### Targeting a prescribed mean nearest-neighbour distance of C (diamond) via the pressure

For C (diamond), the pressure required for a mean nearest-neighbour distance of 1.5443 Å within 0.0005 Å is located by successive Tersoff runs in LAMMPS 22 Jul 2025. Calculations are available only at the following settings: 0, 2, 4, 6 and 8 GPa.

Starting at 2 GPa, the calculation returns 1.5416 Å. It is known that pressure usually brings the atoms closer together. As the value so far is too low, the search moves to 0 GPa, which gives 1.5440 Å. With this result inside the tolerance, the search concludes after two runs.